Finding the right change in volume per atom among hydrogen-doped crystals

This search goes through 9 hydrogen-doped crystals looking for a change in volume per atom of -1.344 % (tolerance 0.090 %). Each candidate is calculated on its own, using r2SCAN+rVV10 in the unnamed code. Earlier calculations give the distance to the site's neighbours for all candidates, collected in this table.

| candidate | crystal structure | defect | mean distance to neighbours (Å) |
|---|---|---|---|
| NiO | rock salt | H-doped, cell of 32 atoms | 2.0386 |
| ZrSiO4 | I4_1/amd | H-doped, cell of 36 atoms | 1.4783 |
| Ca2SiO4 | I4/mmm | H-doped, cell of 35 atoms | 1.8345 |
| PbTiO3 | P4mm | H-doped, cell of 30 atoms | 1.9703 |
| LiNbO3 | R3c | H-doped, cell of 70 atoms | 2.3265 |
| Ge | P6_3/mmc | H-doped, cell of 48 atoms | 2.4225 |
| BaTiO3 | R3m | H-doped, cell of 35 atoms | 2.1696 |
| MoO3 | P2_1/m | H-doped, cell of 32 atoms | 1.9239 |
| SrTiO3 | cubic perovskite | H-doped, cell of 40 atoms | 2.0104 |

The choice is guided by earlier results for hydrogen-doped crystals, where a larger distance to the site's neighbours mostly came with a smaller change in volume per atom.

The first run is H-doped Ca2SiO4, giving 1.023 %. Too high, so we chose H-doped Ge, with a larger distance to the site's neighbours of 2.4225 Å. It gives -1.341 %. That settles it: this is the crystal we were looking for.